Looking for the strain along [1-100] under uniaxial stress that gives Al3Ga3PN5 (P3m1) the wanted volume per atom

At which strain along [1-100] under uniaxial stress does the volume per atom of Al3Ga3PN5 (P3m1) come to 12.500 Å³, give or take 0.007 Å³? We answer this with PBE runs in VASP. The available settings are limited to -1, -0.5, 0, +0.5 and +1 %, and the answer must be sought among these.

At 0 % the first run comes out at 12.464 Å³. The value so far is too low. Since stretching a crystal usually gives it more volume, the next run uses +1 %, which gives 12.530 Å³. A straight line through the last two runs hits the target at about +0.55 %. The nearest available setting is +0.5 %, which gives 12.497 Å³. Close enough to 12.500 Å³, so we're done.